This section describes a search for the biaxial strain in the (001) plane that brings the density of CsCl (CsCl type) to 3.680 g/cm³, within 0.005 g/cm³. All runs use PBE in Quantum ESPRESSO. The set of admissible settings is restricted to 0, +0.5, +1 and +1.5 %.

Starting at 0 %, the value obtained is 3.774 g/cm³. At this stage the result is too high. It is known that stretching a crystal usually lowers its density. The search therefore moves to +1 %, where the calculated value is 3.712 g/cm³. Fitting a straight line to the two most recent runs gives an estimate of about +1.52 %. The nearest setting that can be used is +1.5 %, where the result is 3.681 g/cm³. This is sufficiently close to 3.680 g/cm³, and the search concludes at this point.

The runs described above are listed below in the order in which they were performed.

```
strain (%)  density (g/cm³)
0                     3.774
1                     3.712
1.5                   3.681
```